Which number of layers gives the wanted ionisation energy for SbBr3 (R-3)

This search looks for the number of layers that gives SbBr3 (R-3) an ionisation energy of 7.671 eV. The tolerance is 0.020 eV. Each run uses PBE0@PBE in GPAW 26.7.0. Relaxation of the structures was done first, with r2SCAN+D3(BJ). Settings are fixed in advance. They are 1, 2, 3 and 4 layers, and runs are possible at these only.

The search starts at 1 layer. The result is 7.822 eV.

Run one sat at the edge of the available settings. It came out too high. The remaining candidates all lie on one side. Next is 2 layers. Its value is 7.658 eV. The result meets the target of 7.671 eV within the tolerance. The search stops after two runs.